We seek the isotropic strain at which HgS (P3_221) attains a volume per atom of 29.05 Å³ to within 0.03 Å³, determining it through PBE calculations in the unnamed plane-wave code. Because runs can be performed only at 0, +1.06, +1.15, +4.8, +5.11 and +5.73 %, the discussion that follows is confined to these settings.

The first run, at 0 %, gives 28.08 Å³. The result so far was too low, and since a stretched lattice has more volume per atom, the next run used +1.15 %, which gave 29.06 Å³. As this result falls within the tolerance around the target of 29.05 Å³, the search stopped at this point. An interpolation between the runs places the exact value of 29.05 Å³ at about +1.1383 %.